Which of 11 crystals that contain indium has a Fermi velocity of 8.71 ×10⁵ m/s, within 0.20 ×10⁵ m/s? Fermi velocity is calculated one candidate at a time with PBE in Quantum ESPRESSO 7.5.

From earlier calculations, the candidates have the following mean nearest-neighbour distances.

```
candidate     structure  mean nearest-neighbour distance (Å)
InAgAuPd           P3m1                                2.813
InN             WC type                                2.393
InNiAgPd           P3m1                                2.684
LiIn2Ir         Heusler                                2.826
GaInP2             R-3m                                2.638
InAuSn2           P-3m1                                2.929
LuInAu2         Heusler                                2.994
InAu2Sb           P-6m2                                2.852
In2CO              P3m1                                2.208
In2CuSn          P4/mmm                                2.954
In2Cu      antifluorite                                2.765
```

Among crystals that contain indium, a larger mean nearest-neighbour distance has mostly gone with a higher Fermi velocity in earlier results. The choice follows this.

Beginning with InN, the result is 4.01 ×10⁵ m/s. That is too low, so the next candidate has a larger mean nearest-neighbour distance: LiIn2Ir, with 2.826 Å. It gives 8.79 ×10⁵ m/s. That meets the target. The search ends with this crystal after two runs.